At which biaxial strain in the (001) plane does Li2S (antifluorite) attain a minimum optical phonon frequency of 314 cm⁻¹ within 2 cm⁻¹? I address this question with AM05 in VASP 6.6.1. I could only run calculations at -2, -1, 0, +1 and +2 %, so the answer is restricted to these settings.

A first calculation at +2 % results in 303 cm⁻¹. I began at an extreme of the setting range and obtained a value below the target. That left settings on one side only, and I continued with +1 %, which yielded 313 cm⁻¹. This matches the target of 314 cm⁻¹ within the tolerance, so I stopped the search after two runs.